# Finding the strain along [1-100] under uniaxial stress that sets the density of WS2 (R3m)

At which strain along [1-100] under uniaxial stress does the density of WS2 (R3m) reach 7.533 g/cm³, within 0.008 g/cm³? We answer this with SCAN+rVV10 calculations in VASP. Calculations exist for -1.2, 0, +1.2 and +2.4 % and for no other settings.

At 0 %, the first run gives 7.638 g/cm³. Because stretching a crystal usually lowers its density, a result that is too high calls for a move toward +1.2 %. That run gives 7.585 g/cm³. The linear estimate is about +2.4 %. We use +2.4 %, the nearest setting, and obtain 7.532 g/cm³. This lies within the tolerance of the target. The search took three runs.